### A target elastic constant C44 among crystals that contain nitrogen

We are looking for a crystal among 11 crystals that contain nitrogen whose elastic constant C44 is 120 GPa to within 5 GPa. The elastic constant C44 is calculated for one candidate after another, using PET-OMat-S in UPET 0.3.1.

The table below lists the formation energy for each candidate, taken from earlier calculations.

| candidate | formation energy (eV/atom) |
|---|---|
| ScAl4BN6 (P3m1) | -1.2244 |
| YSc3In3N7 (I4mm) | -0.9473 |
| ZrTiVN3 (P3m1) | -1.4854 |
| TaVN2 (P-6m2) | -1.1600 |
| YNbN2 (P6_3/mmc) | -1.4857 |
| ZrHf2TiC2N2 (P3m1) | -1.2187 |
| AlBPN (P3m1) | -0.7740 |
| HfNbCN (I4_1md) | -1.1218 |
| GdInN2 (R-3m) | -0.7119 |
| Sc2Ga3InN6 (R3) | -0.7491 |
| Ti2Ta2VN5 (P-6m2) | -1.3168 |

For crystals that contain nitrogen, earlier results show that the formation energy and the elastic constant C44 mostly move in opposite directions, so that a higher formation energy goes with a lower elastic constant C44. We used this trend to pick the next candidate. Our first choice is YNbN2, with a calculated elastic constant C44 of 158 GPa. Since we are above the target, we look for a higher formation energy. For Ti2Ta2VN5 it is -1.3168 eV/atom, and the result is 160 GPa. The result for Ti2Ta2VN5 does not fit the rule of thumb, since it lies further from the target than before. More than the formation energy must play a part, so we keep searching. We need to bring the value down, so the next crystal should have a higher formation energy. We pick HfNbCN (-1.1218 eV/atom) and get 123 GPa. With this result the crystal meets the requirement, and the search stops.